Finding the pressure at which Si2GeSn3O12 (P2) reaches a target volume per atom

At which pressure does the volume per atom of Si2GeSn3O12 (P2) reach 13.06 Å³, within 0.10 Å³? Calculations with PBE in VASP should answer this. Calculations can be done at 0, 2.5, 5 and 10 GPa and at no other setting.

Run one is at 10 GPa and yields 11.92 Å³. We are too low at the moment. Since pressure lowers the volume per atom, 2.5 GPa is the sensible next step. It comes out at 13.88 Å³.

A straight line through the last two runs reaches the target at about 5.6 GPa. The nearest available setting is 5 GPa, which gives 13.10 Å³. That is within the tolerance, so the search stops here.